### Finding the biaxial strain in the (001) plane at which TiTaRu2 (P4/mmm) reaches a given strain normal to the plane

The task is to find the biaxial strain in the (001) plane at which TiTaRu2 (P4/mmm) has a strain normal to the plane of -0.455 %, within 0.100 %, using PET-MAD-S 1.6 in UPET. Calculations are available only at the following settings: -1, -0.5, +0.5 and +1 %.

Starting at +1 %, the value comes out as -0.917 %. The result is too low, and because a crystal that is stretched in a plane usually gets thinner across it, the next setting is -0.5 %. It yields 0.535 %.

A straight line through the last two runs reaches the target at about +0.52 %. The nearest available setting, +0.5 %, gives -0.479 %. The target of -0.455 % is thus met within the tolerance, and the search stops here.